The target is a Young's modulus of 233 GPa, with a tolerance of 10 GPa, among 9 crystals that contain zirconium. Each candidate is calculated in turn with PET-OMAD-S in UPET.

Each candidate's formation energy comes from earlier calculations and is shown in the following table.

```
candidate,structure,formation energy (eV/atom)
ZrTiSi2,Pmn2_1,-0.93
ZrTi2CN2,I4/mmm,-1.55
ZrNb2B6,R-3m,-0.89
ZrTiTa2W2,Pmma,0.17
Zr2AlRh4Pb,R-3m,-0.75
ZrHfN2,Pmmn,-1.93
ZrHf4N5,Immm,-1.95
ZrHfBe10,P6/mmm,-0.24
Zr2TiNb3,P-6m2,0.17
```

Within crystals that contain zirconium, earlier results point to a lower Young's modulus for those with a higher formation energy, in most cases. This serves as a guide in the search. For ZrTiTa2W2, the first candidate, the result is 170 GPa. Too low. The search turns to ZrHfBe10, whose formation energy of -0.24 eV/atom is lower, and finds 234 GPa. This is the crystal that was looked for, so the search ends here.